Which of 11 crystals that contain phosphorus has an effective hole mass of 0.106 mₑ, within 0.006 mₑ? We calculate the effective hole mass one candidate at a time with r2SCAN+rVV10 in VASP. Before these calculations, all structures were relaxed with a different method, PBE. Below is the minimum direct gap of each candidate, as obtained in earlier calculations.

```
candidate  structure  minimum direct gap (eV)
AlGa3InP5        R3m                     1.50
AlGa2P2N        Imm2                     0.67
B2PN            P3m1                     1.06
AlGa4P5          R3m                     2.06
In8As3P5          Pm                     0.48
In6AsP5         P3m1                     0.59
Al6AsP5         P3m1                     2.41
Al5As3P2         R3m                     2.54
Ga8As3P5          Pm                     1.27
AlGa3P4          R3m                     2.01
AlGaInP3        P3m1                     1.36
```

Candidates are chosen using a trend seen in earlier results for crystals that contain phosphorus. Those with a larger minimum direct gap mostly show a larger effective hole mass. The first candidate is In6AsP5, and its effective hole mass comes out as 0.164 mₑ. Too high. The next choice is In8As3P5, whose minimum direct gap of 0.48 eV is smaller, and its result is 0.108 mₑ. This is within the tolerance, so this crystal is the one sought.